In this section, the share of Ag replaced by K was sought at which the transverse speed of sound of AgBr (rock salt) reached 1.381 km/s to within 0.020 km/s. The runs were made with PET-OMAD-S in UPET 0.3.1. No settings other than 0, 25, 75 and 100 % could be used for the runs.

Starting at 75 %, the calculation gave 1.528 km/s.

The value was too high. Since one run alone did not indicate the direction, a second one followed at 0 %, giving 1.172 km/s.

The last two runs, joined by a straight line, pointed to about 44 %. The next run was therefore made at 25 %, the nearest setting available, and gave 1.376 km/s.

This met the target: at 25 %, the value was 1.376 km/s, after three runs in all.

All calculations mentioned in this section appear below, listed in the sequence in which they were run.

```
share replaced (%)  transverse speed of sound (km/s)
75                                             1.528
0                                              1.172
25                                             1.376
```